Search over biaxial strain in the (0001) plane for a target minimum direct gap in Si5GeN8 (R-3m)

We looked for the biaxial strain in the (0001) plane at which Si5GeN8 (R-3m) has a minimum direct gap of 2.225 eV, to within 0.020 eV, using PBE in Quantum ESPRESSO. Calculations could be set up at 0, +0.8, +1.6 and +2.4 % and at no other settings.

Starting at 0 %, we obtained 2.389 eV.

After the first run at the end of the range gave too high a value, the only settings left were on one side of it. We ran +0.8 % next. The result was 2.288 eV.

A linear estimate from the last two runs gave about +1.30 %. At +1.6 %, the nearest available setting, the result was 2.174 eV.

No setting met the target. +0.8 % and +1.6 % are neighbours among the available settings and their results bracket 2.225 eV, but neither was within the tolerance. The closest was +1.6 %, with 2.174 eV. A straight line between the two results reaches the target at about +1.24 %.